**Finding the pressure that gave Zr2Si3Sn2C3 (P3m1) a set lattice parameter c**

Goal: a lattice parameter c of 18.4937 Å (within 0.0100 Å) for Zr2Si3Sn2C3 (P3m1), to be reached by adjusting the pressure. All runs used PBEsol in GPAW 26.7.0. Runs were possible only at 0, 2, 4 and 6 GPa.

A first calculation at 0 GPa gave 18.5735 Å.

Since the value was too high and pressure usually shortens the lattice parameters, the setting was moved to 2 GPa. That run gave 18.4971 Å.

The result lay within the tolerance, so the search stopped there.